Screening crystals of space group P4/mmm to match a target net spin moment per atom

In this example we had 15 crystals of space group P4/mmm and wanted to find one with a net spin moment per atom of 1.42 μB, within 0.06 μB. We calculated the net spin moment per atom with LAK in VASP 6.6.1, one candidate at a time. Before these calculations, the crystal structures had been relaxed with PBE.

The following table shows the density of states near the Fermi level for each candidate, taken from earlier calculations.

| candidate | DOS within 0.2 eV of the Fermi level (states/eV per atom) |
|---|---|
| CaFeCO2 | 0.19 |
| MnFeNi6 | 0.36 |
| SrFeCO2 | 0.18 |
| TiNbPb2O6 | 0.22 |
| BaFeCO2 | 0.15 |
| FeNiIr2 | 0.90 |
| BaCo2Bi2O | 0.48 |
| Ca2NbFeO6 | 0.08 |
| ZrVN2 | 0.35 |
| Co3NiRu4 | 0.76 |
| NaNb2FeO6 | 0.35 |
| Ba2TaFeO6 | 0.09 |
| Sr2NbVO6 | 0.12 |
| Mn6PtRuN2 | 0.70 |
| MnFeW2 | 0.60 |

We used a trend seen in earlier results for crystals of space group P4/mmm: those with a higher density of states near the Fermi level mostly had a larger net spin moment per atom. This guided which candidate we picked.

1. Our first calculation was for NaNb2FeO6, which gave 0.32 μB.
2. The last value was too low, so we looked for a higher density of states near the Fermi level. With 0.90 states/eV per atom, FeNiIr2 fit, and it gave 1.37 μB.

This crystal met the target of 1.42 μB within the tolerance, so we stopped.